## Screening crystals that contain indium for a target minimum optical phonon frequency

One candidate at a time, PET-MAD-S 1.6+D3(BJ) calculations in UPET 0.3.1 give the minimum optical phonon frequency of 13 crystals that contain indium, until one reaches 106 cm⁻¹ within 3 cm⁻¹.

From earlier calculations, the candidates have the following bulk moduli.

```
candidate          bulk modulus (GPa)
Sr2InSbN4 (C2/m)               138.14
ScAlInN3 (Cm)                  158.25
YIn2N3 (P-3m1)                 172.91
Al2Ga3InSb6 (Cm)                49.62
InAlSb2 (P-4m2)                 47.92
In8Te2Se3S3 (Pm)                27.27
Ga3In3WO12 (R3)                166.77
ScInS2 (R-3m)                   53.08
GaInAsP (Pmm2)                  66.82
In6Sb2As3P (Pmm2)               54.55
Y2ScInN4 (I-4m2)               178.50
NbInF8 (Amm2)                   46.29
LuScInN3 (Imm2)                184.35
```

Earlier results for crystals that contain indium show that those with a higher bulk modulus mostly have a higher minimum optical phonon frequency, which guides the choice.

The search begins with NbInF8, at 51 cm⁻¹.

Too low, so we move to a higher bulk modulus: ScAlInN3, with 158.25 GPa, gives 40 cm⁻¹.

The rule of thumb fails for ScAlInN3, whose result moved away from the target. So the bulk modulus alone does not determine the outcome. The search continues. Since the value falls short of the target, LuScInN3 follows, with a higher bulk modulus (184.35 GPa) and a result of 120 cm⁻¹.

A straight line through the last two results puts the target at a bulk modulus of about 179.78 GPa. Of those left, Y2ScInN4 comes nearest (178.50 GPa) and gives 116 cm⁻¹.

Since the value exceeds the target, Ga3In3WO12 follows, with a lower bulk modulus (166.77 GPa) and a result of 82 cm⁻¹.

The last two results, joined by a straight line, point to a bulk modulus of about 175.05 GPa. The nearest candidate left is YIn2N3 (172.91 GPa), which gives 107 cm⁻¹.

This lies within tolerance, so this crystal is the one sought.